Matching a wanted volume per atom within crystals that contain magnesium

Which of 14 crystals that contain magnesium has a volume per atom of 18.906 Å³, within 0.700 Å³? The volume per atom is calculated with BEEF-vdW in VASP 6.6.1, one candidate at a time.

The table below gives the known mean atomic mass of each candidate.

| candidate | mean atomic mass (u) |
|---|---|
| Mg2ZnC3N6 (C2/m) | 20 |
| MgCdSi2P4 (I-4) | 40 |
| MgSnPbTe3 (P3m1) | 122 |
| Mg2Si (antifluorite) | 26 |
| MgZnTeSe (Cc) | 74 |
| MgBeSi2As4 (I-4) | 49 |
| MgCdGe2P4 (I-4) | 51 |
| Mg2C (antifluorite) | 20 |
| MgO (rock salt) | 20 |
| MgCu2SiSe4 (I-42m) | 62 |
| MgO (R3m) | 20 |
| Mg2NbAlO6 (Fm-3m) | 26 |
| Mg2AlAgSe4 (I-42m) | 62 |
| MgZnSi (half-Heusler) | 39 |

Among crystals that contain magnesium, earlier results link a higher mean atomic mass to a larger volume per atom in most cases. This guides the search.

Mg2NbAlO6 is calculated first. It gives 11.088 Å³. The result is too low. We turn to a higher mean atomic mass and choose MgCu2SiSe4 (62 u). It yields 23.052 Å³. Too high. The next candidate should have a lower mean atomic mass. MgBeSi2As4, at 49 u, gives 21.850 Å³. The result is too high. We turn to a lower mean atomic mass and choose MgZnSi (39 u). It yields 19.151 Å³. This crystal meets the target of 18.906 Å³. No more candidates need testing.